A wanted density among crystals that contain tungsten

A density of 8.119 g/cm³ is wanted, within 0.100 g/cm³. The candidates are 14 crystals that contain tungsten. Each is calculated in turn, with rev-vdW-DF2 in VASP 6.6.1. The mean atomic mass of each candidate is available beforehand. It is shown here.

| candidate | structure | mean atomic mass (u) |
|---|---|---|
| CrWS4 | P-6m2 | 60.7 |
| WMoSe4 | Pm | 99.3 |
| WMo3Se2S6 | Imm2 | 68.5 |
| WMo2Se6 | Cm | 94.4 |
| ReWS4 | P-3m1 | 83.0 |
| W3Se5S | Cm | 108.7 |
| W2Mo2TeSe7 | Pm | 103.3 |
| WSbS3 | P3m1 | 80.4 |
| W2As2IBr | Pm | 120.7 |
| TiWSeS3 | P3m1 | 67.8 |
| W4TeSe3S4 | Pm | 102.3 |
| ReWMo2Se8 | Pmm2 | 99.5 |
| TaNbWMoSe8 | Pmm2 | 98.8 |
| W2Sn2TeSe7 | P3m1 | 107.1 |

The choice is guided by earlier results for crystals that contain tungsten. In these, a higher mean atomic mass mostly went with a higher density. The first candidate is WMo2Se6. Its density comes out as 7.634 g/cm³. The result is too low. A higher mean atomic mass is therefore sought. W4TeSe3S4 is chosen (102.3 u), and it gives 8.556 g/cm³. By a linear estimate, a mean atomic mass of about 98.6 u is needed. The closest remaining candidate is TaNbWMoSe8 (98.8 u). The result is 7.707 g/cm³. Too low a value is found. Next comes ReWMo2Se8, whose mean atomic mass is higher, at 99.5 u. The result is 8.086 g/cm³. This is the crystal that was looked for, and the search ends.